The aim is to find, among 9 crystals that contain zinc, one whose formation energy is −1.4185 eV/atom to within 0.0400 eV/atom. Each candidate is calculated in turn with PBE, using CP2K. For each candidate, the mean nearest-neighbour distance from earlier calculations is as follows.

\begin{tabular}{lrr}
\hline
candidate & structure & mean nearest-neighbour distance (Å) \\
\hline
ZnAlGe & P4mm & 2.69 \\
MgZnCd2Se4 & I-4 & 2.56 \\
ZnCd3HgTe4Se & C222 & 2.74 \\
Zn5Se2S3 & R3m & 2.39 \\
Zr4ZnPbC2 & P-6m2 & 2.52 \\
ZnSn2Se3 & P-3m1 & 2.89 \\
ZnSnO3 & C2/m & 1.99 \\
ZnCd2S3 & P3m1 & 2.46 \\
ZnRe2 & I4/mmm & 2.63 \\
\hline
\end{tabular}

Past results for crystals that contain zinc point the way: a larger mean nearest-neighbour distance has mostly come with a higher formation energy, and the choice follows from that.

The search begins with ZnCd3HgTe4Se. Its formation energy is −0.4333 eV/atom. The value lies above the target, and Zn5Se2S3, whose mean nearest-neighbour distance of 2.39 Å is smaller, is tried next. The result is −0.7872 eV/atom. Being too high, this points towards a smaller mean nearest-neighbour distance. The candidate ZnSnO3, with a mean nearest-neighbour distance of 1.99 Å, gives −1.4258 eV/atom. That matches the target of −1.4185 eV/atom, and the search ends after three runs.